Tuning the minimum direct gap of Al3SbAs2 (Cm) by biaxial strain in the (001) plane

I searched for the biaxial strain in the (001) plane that gave Al3SbAs2 (Cm) a minimum direct gap of 1.413 eV within 0.009 eV, calculating each setting with r2SCAN in VASP. The calculations could only be run at 0, +1, +2 and +3 %.

I started at 0 %, which gave 1.359 eV. The result from the first run, made at an end setting, was too low. Because no setting existed past that end, the search could only continue in one direction, and +2 % gave 1.476 eV. The last two runs, joined by a straight line, pointed to about +0.9 %. The closest setting I could use was +1 %, and it gave 1.419 eV. That matched the target of 1.413 eV within the tolerance, so I stopped.

The runs described above, in the order they were made, were as follows:

| strain (%) | minimum direct gap (eV) |
|---|---|
| 0 | 1.359 |
| 2 | 1.476 |
| 1 | 1.419 |